**Target longitudinal speed of sound in crystals of space group C2/m**

The question is which of 15 crystals of space group C2/m has a longitudinal speed of sound of 5.34 km/s, within 0.20 km/s. The longitudinal speed of sound is calculated with PET-OMat-S in UPET 0.3.1, one candidate after the other.

Known mean atomic mass of each candidate:

```
candidate,mean atomic mass (u)
InCuSe2,84.1
In2NiPd,98.7
Hf2Ta3,180.0
Li2GaInO4,32.8
MnFeCo2Ni4,57.9
Ti2AlN3,27.5
ZrWSn2Se8,95.4
Ca2I3Br,90.1
Fe7Ni,56.2
GaSbO4,42.6
FeRu5Sn6,106.1
Ti3TaMn4,68.0
TaNb4P5,70.7
Na2In3AgS6,57.6
ZrVC2,41.5
```

Earlier results for crystals of space group C2/m show that those with a higher mean atomic mass mostly have a lower longitudinal speed of sound. This guides the choice.

We start with InCuSe2. It gives 3.54 km/s.

This is too low. So a crystal with a lower mean atomic mass is next: GaSbO4, with 42.6 u. It gives 6.24 km/s.

A linear estimate from the last two results gives a mean atomic mass of about 56.4 u. The closest remaining candidate is Fe7Ni, at 56.2 u. The result is 5.45 km/s.

This is the one that was looked for. The search stops after three runs.